### Locating a crystal with a chosen band gap among crystals that contain gallium

Using LDA in FLEUR, we went through 15 crystals that contain gallium one candidate at a time, looking for one with a band gap of 1.171 eV, within 0.070 eV. The crystal structures had been relaxed with PBEsol before these calculations. The table below gives the mean atomic mass of each candidate, which is known beforehand.

| candidate | structure | mean atomic mass (u) |
|---|---|---|
| NbGa12 | Im-3 | 72 |
| GaIn2Se3 | P-3m1 | 89 |
| GaAl3N4 | P-43m | 26 |
| Ga4As3P | P-43m | 67 |
| MnGaNi2 | I4/mmm | 61 |
| Al3GaAs2P2 | P3m1 | 45 |
| GaIn2Sb2As | P3m1 | 103 |
| GaSb | wurtzite | 96 |
| YScAlGaN4 | Cm | 36 |
| Mn3Ga | Fm-3m | 59 |
| ScGaCu2O4 | P-3m1 | 38 |
| Ga2InN3 | P2_1/m | 49 |
| AlGaIn2N4 | Cm | 48 |
| GaP | zinc blende | 50 |
| YScGaN3 | Cm | 41 |

Among crystals that contain gallium, a higher mean atomic mass has mostly gone together with a smaller band gap in earlier results. This trend guides which candidate we try next.

We begin with Mn3Ga, whose band gap comes out at 0.000 eV.

Since the value is too low, the next candidate should have a lower mean atomic mass. We chose GaAl3N4, with 26 u, and found 3.349 eV.

A straight line through the last two results puts the target at a mean atomic mass of about 47 u. Of the candidates left, AlGaIn2N4 comes nearest, with 48 u, and it gives 0.858 eV.

Drawing a straight line through the last two points, we expect the target at a mean atomic mass of roughly 45 u. Al3GaAs2P2, at 45 u, is the nearest of those remaining and gives 1.221 eV.

This is close enough to 1.171 eV to satisfy the tolerance, and we take this crystal as the result.